## Biaxial strain in the (010) plane as a route to a target density of states near the Fermi level in NiRuSiGe (P2_1/m)

Task: find the biaxial strain in the (010) plane that gives NiRuSiGe (P2_1/m) a density of states near the Fermi level of 0.43 states/eV per atom, within 0.01 states/eV per atom. The answer comes from PBEsol calculations done in SIESTA. Runs can only be done at 0, +1.5, +3 and +4.5 %.

A first run at 0 % gives 0.36 states/eV per atom. An end setting was tried first, and the value it gave lies below the target. The remaining candidates are therefore all on one side. +3 % is next and yields 0.43 states/eV per atom. This is within the tolerance, and the search ends after two runs.